## Target mean nearest-neighbour distance of NaLaHfSnO6 (I-4) and the corresponding strain along [110] under uniaxial stress

The question is at which strain along [110] under uniaxial stress the mean nearest-neighbour distance of NaLaHfSnO6 (I-4) comes to 2.1455 Å, within 0.0004 Å. It was answered by calculations with r2SCAN using VASP. No settings other than -1.6, -0.8, 0, +0.8 and +1.6 % can be used in the calculations.

The calculation at 0 %, the first of the series, gave 2.1474 Å.

The result up to this point was too high. This, together with the fact that stretching a crystal usually moves its atoms apart, led to -0.8 % being calculated next, and 2.1454 Å was obtained. The target is thus reached at -0.8 %, with 2.1454 Å.